Matching a wanted band gap within crystals that contain gallium

The task is to find a band gap of 0.8 eV, within 0.1 eV, among 15 crystals that contain gallium. Candidates are calculated one at a time using SCAN in GPAW 26.7.0. All crystals entered the calculations in structures previously relaxed with PBE.

The table below lists the mean atomic mass of each candidate, which is already known:

```json
[
  {"candidate": "GaAlAs2 (C222)", "mean atomic mass (u)": 61.6},
  {"candidate": "Al2Ga (CdI2 type)", "mean atomic mass (u)": 41.2},
  {"candidate": "GaSb (zinc blende)", "mean atomic mass (u)": 95.7},
  {"candidate": "Al2GaN3 (P3m1)", "mean atomic mass (u)": 27.6},
  {"candidate": "Cs2GaAgCl6 (P-3m1)", "mean atomic mass (u)": 65.6},
  {"candidate": "GaIn3S6 (R3)", "mean atomic mass (u)": 60.7},
  {"candidate": "GaIn2SbAs2 (Imm2)", "mean atomic mass (u)": 95.2},
  {"candidate": "Ga4InAs5 (Imm2)", "mean atomic mass (u)": 76.8},
  {"candidate": "Al2GaAs2P (Imm2)", "mean atomic mass (u)": 50.8},
  {"candidate": "LaGa3B4O12 (R32)", "mean atomic mass (u)": 29.2},
  {"candidate": "GaP (WC type)", "mean atomic mass (u)": 50.3},
  {"candidate": "AlGaSbAs (I2_12_12_1)", "mean atomic mass (u)": 73.3},
  {"candidate": "GaIn2Bi3 (P3m1)", "mean atomic mass (u)": 154.4},
  {"candidate": "Ga2InSbAs2 (P3m1)", "mean atomic mass (u)": 87.6},
  {"candidate": "Al2GaP3 (P3m1)", "mean atomic mass (u)": 36.1}
]
```

Among crystals that contain gallium, a higher mean atomic mass has mostly gone with a smaller band gap in earlier results, and the search uses this as a guide.

First, Al2GaN3: the result is 3.4 eV. This is too high, so the next candidate has a higher mean atomic mass: Ga2InSbAs2, with 87.6 u. It gives 0.0 eV. The straight line through the last two results reaches the target at a mean atomic mass of about 73.5 u. Next is AlGaSbAs, whose mean atomic mass of 73.3 u is nearest, and the result is 0.7 eV. With 0.7 eV, AlGaSbAs reaches the target of 0.8 eV after three runs.